Finding the biaxial strain in its plane that sets the film height of ZnHgBr4 (single layer)

We wish to know the biaxial strain in its plane at which the film height of ZnHgBr4 (single layer) comes to 2.96 Å, give or take 0.01 Å. Calculations with SCAN, carried out in VASP, will settle the question. It should be borne in mind that the computations are limited to 0, +1.2, +2.4 and +3.6 %.

A first calculation at 0 % yields 3.12 Å.

The opening run, at an extreme setting, gave too high a value. That leaves settings on a single side. Next is +1.2 %, with a result of 3.07 Å.

The straight line through the last pair of points crosses the target at about +3.8 %, so the next run is at +3.6 %, the nearest setting. It yields 2.96 Å.

This lies within the tolerance, so we are finished after three runs.